The strain along [010] under uniaxial stress at which Co3Cu3Sn2 (Pmm2) reaches the volume per atom I was after

For Co3Cu3Sn2 (Pmm2), I searched for the strain along [010] under uniaxial stress that sets its volume per atom to 13.39 Å³, within 0.01 Å³, using MACE-MPA-0 in MACE 0.3.16. Only the following settings could be computed: -2.25, -1.5, -0.75 and 0 %.

At 0 %, the result is 13.49 Å³. So far the value was too high. It is well established that stretching a crystal usually gives it more volume, so the next setting to try was -1.5 %, and it gave 13.43 Å³.

Drawing a straight line through the last two results, I expect the target near -2.50 %. I ran the closest available setting, -2.25 %, and got 13.39 Å³. That result lies within the tolerance, so three runs were all it took.